At what biaxial strain in the (001) plane would the mean nearest-neighbour distance of NiPt2IrSi4 (Pm) reach 2.3687 Å, within 0.0010 Å? Calculations with PBEsol in VASP 6.6.1 were used to find out. Only a fixed set of settings was available for the simulations: -4.5, -3, -1.5 and 0 %.

Starting at 0 %, the calculation returned 2.3769 Å. The value so far was too high. Since stretching a crystal usually moves its atoms apart, the next run used −1.5 %, which gave 2.3689 Å. The value was within the tolerance of the target, which ended the search after two runs.